# Finding the biaxial strain in its plane at which WMoO6 (single layer) reaches the wanted effective electron mass

To see where the effective electron mass of WMoO6 (single layer) comes to 0.677 mₑ within 0.010 mₑ, I varied the biaxial strain in its plane and calculated each case with LDA in SIESTA. I should mention that the geometries were relaxed beforehand with PBEsol. I can't choose the setting freely. The runs can be done at 0, +0.8, +1.6 and +2.4 % and at no other values.

I started at 0 % and got 0.545 mₑ.

The value from my first run was too low, and that run had used the last setting available in that direction. That left one side only, so I tried +0.8 % and got 0.611 mₑ.

The last two runs, joined by a straight line, point to about +1.60 %. I went with +1.6 %, the closest I could do, which gave 0.672 mₑ.

This meets the target of 0.677 mₑ within the tolerance, and I ended the search after three runs.